Our task is to find the share of Sn replaced by Si at which GeSn (Pmma) has a lattice parameter b of 4.07 Å, within 0.02 Å. Calculations with PBE, run in the unnamed plane-wave code, will answer it. The choice is restricted to 0, 25, 50, 75 and 100 %, since these are the only settings at which a run can be made.

Our first calculation is made at 0 %. It gives 4.40 Å. An extreme setting was used first, and it produced a value above what we want. The search can only go one way from there. The next run, with 50 %, gives 4.16 Å. Drawing a straight line through the last two results, we expect the target at roughly 69 %. We run at 75 %, the closest available setting, and obtain 4.07 Å. The run at 75 %, with 4.07 Å, meets the target, and we stop after three runs.

To keep track of the procedure, the table below shows every run in turn, from the first to the last.

```
share replaced (%),b (Å)
0,4.40
50,4.16
75,4.07
```